To find which of 9 sheets that contain tellurium reaches an electron affinity of 4.9 eV within 0.1 eV, the electron affinity is calculated for one candidate after another with PBE+D3(BJ) in PySCF 2.15.1. Earlier calculations give the band gap of each candidate:

\begin{tabular}{lrr}
\hline
candidate & form & band gap (eV) \\
\hline
InTe & 2 layers & 0.93 \\
Bi2Sb4Te6Se3 & single layer & 0.80 \\
Bi5SbTe9 & 2 layers & 0.54 \\
InBiTeSe2 & single layer & 0.47 \\
Bi2Te3 & parallel, Te over Te & 0.71 \\
Sb2TeSe2 & 3 layers & 0.31 \\
BiSb3Te4Se2 & single layer & 0.73 \\
Sb2Te3 & single layer & 0.77 \\
Bi2Sb2Te5Se & 2 layers & 0.42 \\
\hline
\end{tabular}

Trend from earlier results, limited to sheets that contain tellurium: larger band gap, mostly smaller electron affinity. Candidates are picked accordingly. The search starts with BiSb3Te4Se2, which gives 4.3 eV. The result falls short of the target. Next is a crystal with a smaller band gap, Bi2Sb2Te5Se (0.42 eV), which gives 4.5 eV. To bring the value up, Sb2TeSe2 is taken next, with a smaller band gap of 0.31 eV. It gives 4.9 eV. This is the crystal sought, and the search ends.